# A crystal with a given Fermi velocity among crystals of space group P3m1

Goal: a Fermi velocity of 2.916 ×10⁵ m/s, within 0.200 ×10⁵ m/s, among 9 crystals of space group P3m1. Candidates are calculated singly with r2SCAN+rVV10 in VASP. Before these calculations, all structures were relaxed with a different method, PBE.

The mean atomic mass of each candidate is already known and is listed below.

| candidate | mean atomic mass (u) |
|---|---|
| AlCoPt | 93.67 |
| EuSiN2 | 52.01 |
| EuSnN2 | 74.67 |
| TaNbN2 | 75.47 |
| ZrTaN2 | 75.05 |
| ZrTaCN | 74.55 |
| TaNbCN | 74.97 |
| EuGeN2 | 63.15 |
| AlPtIr | 138.09 |

Guide for the search: in earlier results for crystals of space group P3m1, a higher mean atomic mass mostly came with a higher Fermi velocity.

For the first candidate, AlCoPt, the result is 3.184 ×10⁵ m/s.

The result is too high. With a lower mean atomic mass of 75.47 u, TaNbN2 is next and gives 3.295 ×10⁵ m/s.

The result for TaNbN2 moved away from the target, against the rule of thumb. So the mean atomic mass is not all that counts, and the search goes on. To lower the result, EuSnN2 is chosen for its lower mean atomic mass of 74.67 u. It gives 1.462 ×10⁵ m/s.

The result is too low. With a higher mean atomic mass of 75.05 u, ZrTaN2 is next and gives 3.012 ×10⁵ m/s.

This is the crystal sought. It was found after four runs.